Problem: find the strain along [010] under uniaxial stress for which the volume per atom of Si13Ge (Cm) is 20.203 Å³, within 0.020 Å³. Method: calculations with PBEsol, carried out in GPAW 26.7.0. Only the settings -1.6, -0.8, 0, +0.8 and +1.6 % are available for the runs, so the answer has to be one of these.

The search begins with a run at +0.8 %, which gives 20.397 Å³.

It is known that stretching a crystal usually gives it more volume. Since the value so far is too high, this points the search toward 0 %, and that setting gives 20.306 Å³.

A straight line through the last two runs reaches the target at about -0.91 %. The nearest available setting is -0.8 %, which gives 20.214 Å³.

The search is therefore complete after three runs, with the result within the tolerance.